**Dependence of the phonon-limited electron mobility at 300 K normal to the strained plane of Zn2TeS (R3m) on biaxial strain in the (0001) plane**

A search was made for the biaxial strain in the (0001) plane that brought the phonon-limited electron mobility at 300 K normal to the strained plane of Zn2TeS (R3m) to 470.4 cm²/(V s), within 3.0 cm²/(V s), using calculations with PBEsol in Quantum ESPRESSO. For the mobility, the bands were fitted to HSE06 in VASP, and the electron–phonon couplings come from a GGA in Quantum ESPRESSO. Runs were possible only at the following settings: 0, +0.75, +1.5 and +2.25 %.

The first run, at +2.25 %, gave 450.6 cm²/(V s). Because the opening run sat at an extreme of the range and its result fell short of the target, the search continued from the one side left open. Setting +0.75 % was tried next and yielded 489.3 cm²/(V s). The last two results, joined by a straight line, pointed to roughly +1.48 %. Since +1.5 % was the nearest available setting, the run was made there, giving 468.9 cm²/(V s). As this was within the tolerance, the search stopped at that point.